Among 13 crystals that contain zinc, we looked for an effective electron mass of 0.308 mₑ, within 0.010 mₑ. The effective electron mass was computed with LDA in VASP 6.6.1 for one candidate at a time. For each candidate, the band gap is known from earlier calculations, as shown in the following table.

| candidate | structure | band gap (eV) |
|---|---|---|
| ZnCdSn2O6 | R3 | 1.337 |
| Zn5CdHg2Te8 | Pm | 0.456 |
| MgZn2CdO4 | I4/mmm | 0.391 |
| Zn2AlGa2InO8 | Pm | 1.625 |
| Zn4Si3GeN8 | P-4 | 3.152 |
| Zn5TeSe4 | R3m | 0.425 |
| MgZnCd4Se3S3 | Pm | 0.973 |
| Zn6Te3SeS2 | Cm | 0.951 |
| Ca2ZnO3 | P-3m1 | 3.350 |
| ZnO | wurtzite | 0.787 |
| MgZnSi2O6 | R3 | 4.837 |
| MgZn3CdS5 | R3m | 1.631 |
| Zn4SeS3 | P3m1 | 1.592 |

Among crystals that contain zinc, a larger band gap mostly goes with a larger effective electron mass, according to earlier results. This trend guided the search.

ZnO was calculated first. It gives 0.148 mₑ.

The value is too low. The next candidate, Zn4Si3GeN8, has a larger band gap of 3.152 eV and gives 0.314 mₑ.

The target is met by Zn4Si3GeN8, at 0.314 mₑ.